# Finding the pressure that gives Se2C (Pa-3) a chosen effective electron mass

I tried to determine the pressure at which Se2C (Pa-3) reaches an effective electron mass of 1.695 mₑ, allowing a deviation of 0.010 mₑ. All runs were done with LDA in GPAW. The crystal structures used here had already been relaxed with r2SCAN+rVV10. I could only run the calculations at 0.5, 1, 1.5 and 2 GPa.

I began with a run at 0.5 GPa, which gave 1.901 mₑ. Since I had started at one end of the range and the result was too high, I could only move in one direction. I chose 1 GPa next, and it gave 1.786 mₑ. The straight line through the two most recent points meets the target at about 1.40 GPa, so I chose 1.5 GPa as the nearest possible setting. This gave 1.698 mₑ. Since this lies within the tolerance, I took it as the final result and stopped.